For Si3Ge2Sn (Imm2), the biaxial strain in the (001) plane is varied until the volume per atom reaches 24.01 Å³ within 0.03 Å³. Each run is a PBE calculation in CP2K 2026.2. The data set covers -1, -0.5, 0, +0.5 and +1 % and no intermediate settings.

The first run, at 0 %, gives 23.87 Å³. So far the result is too low, and stretching a crystal usually gives it more volume. This points to +1 % as the next setting. It gives 24.16 Å³.

Drawing a straight line through the last two results puts the target near +0.48 %. The closest setting on offer, +0.5 %, gives 24.02 Å³. That result is close enough to 24.01 Å³, and the search stops after three runs.

All runs from the description above are collected here in the order of execution.

| strain (%) | volume per atom (Å³) |
|---|---|
| 0 | 23.87 |
| 1 | 24.16 |
| 0.5 | 24.02 |